The question is which of 10 crystals of three elements has a minimum direct gap of 1.3 eV, within 0.2 eV. I calculated the minimum direct gap one candidate at a time with G0W0@PBE in VASP. The structures were relaxed beforehand with PBE+D3(BJ), not with the method used for these values.

Here are the candidates with their known mean atomic mass:

```
candidate  structure  mean atomic mass (u)
Hf3SeS5         P3m1                  86.1
SiGeS4         P-4m2                  38.2
SnSeS             Cc                  76.6
WMo2S6            Cm                  63.1
W2Se3S            Cm                 106.1
MoAsBr           R3m                  83.6
AlGaO3           R3m                  28.9
W4Se7S            Pm                 110.0
LiHO             R3m                   8.0
SiPbCl6         P312                  56.0
```

Earlier results for crystals of three elements suggest that the minimum direct gap is mostly smaller when the mean atomic mass is higher. That guided my choice.

I began with SiPbCl6. Its minimum direct gap comes out at 5.6 eV. This is too high, so a crystal with a higher mean atomic mass is next: W4Se7S, with 110.0 u. It gives 1.4 eV. This crystal is the one I was searching for.